Among 10 films with (110) faces, we search for one with an ionisation energy of 6.8 eV within 0.2 eV, calculating each candidate separately with HSE06@PBE in GPAW. Before these calculations, all structures were relaxed with a different method, r2SCAN.

Earlier calculations give the following values of band gap for the candidates.

| candidate | crystal structure | film | band gap (eV) |
|---|---|---|---|
| AlSb(110) | zinc blende | 10.9 Å | 1.2 |
| LiF(110) | rock salt | 12.9 Å | 8.0 |
| Na2PtH6(110) | Fm-3m | 5.1 Å | 5.1 |
| GaAgSe2(110) | I-42d | 6.3 Å | 2.4 |
| ZnS(110) | zinc blende | 15.4 Å | 3.5 |
| C(110) | diamond | 18.9 Å, H-capped | 2.7 |
| SiO2(110) | rutile | 5.9 Å | 6.2 |
| LiMgAs(110) | half-Heusler | 4.4 Å | 2.3 |
| K2NaAlF6(110) | Fm-3m | 8.6 Å | 7.4 |
| AgGaS2(110) | I-42d | 4.1 Å | 3.6 |

To guide the choice, we use a trend from earlier results for films with (110) faces: those with a larger band gap mostly have a higher ionisation energy.

Starting with AlSb(110), the calculation gives an ionisation energy of 5.2 eV.

Too low, then. Next is C(110), whose band gap of 2.7 eV is larger, and it yields 3.5 eV.

Contrary to expectation, C(110) takes us further from the target, a sign that band gap is not all that counts. We continue searching. As the value falls short of the target, the next candidate should have a larger band gap. This is K2NaAlF6(110), at 7.4 eV, which gives 9.3 eV.

The last two results, joined by a straight line, point to a band gap of about 5.4 eV. Nearest among those left is Na2PtH6(110) (5.1 eV), which yields 6.8 eV.

This is the crystal we were looking for, so the search ends.